Which of 11 films with (010) faces has a minimum direct gap of 1.12 eV, within 0.10 eV? We calculated the minimum direct gap with HSE06 in the unnamed plane-wave code, one candidate at a time. As a starting point, the table below lists the mean nearest-neighbour distance of each candidate as obtained in earlier calculations.

| candidate | crystal structure | film | mean nearest-neighbour distance (Å) |
|---|---|---|---|
| Sc2TeS2(010) | Immm | 12.6 Å | 2.584 |
| Ag2SiTe3(010) | Cmc2_1 | 7.6 Å | 2.556 |
| SrW2O6(010) | C2/m | 4.4 Å | 1.877 |
| Ga2O3(010) | Pbcn | 5.0 Å | 1.869 |
| ZnGaAgSe3(010) | Cm | 8.0 Å | 2.419 |
| SrCa4O5(010) | C2/m | 3.4 Å | 2.156 |
| CdGeN2(010) | Pna2_1 | 6.9 Å | 1.895 |
| Ag2GeTeS2(010) | Imm2 | 5.9 Å | 2.356 |
| BaMgF4(010) | Cmc2_1 | 14.6 Å | 2.079 |
| Pb7Se2S5(010) | C2/m | 8.5 Å | 2.742 |
| InCdAgSe3(010) | Cm | 6.4 Å | 2.567 |

Earlier results for films with (010) faces show that those with a larger mean nearest-neighbour distance mostly have a smaller minimum direct gap. This trend was used to guide the choice among the candidates. The calculation for Ag2SiTe3(010), taken first, gives 1.86 eV. With the value above the target, the search moved to Pb7Se2S5(010), a crystal with a larger mean nearest-neighbour distance (2.742 Å), which gives 1.08 eV. As this value matches the target within the tolerance, the search ends with this crystal, after two runs in total.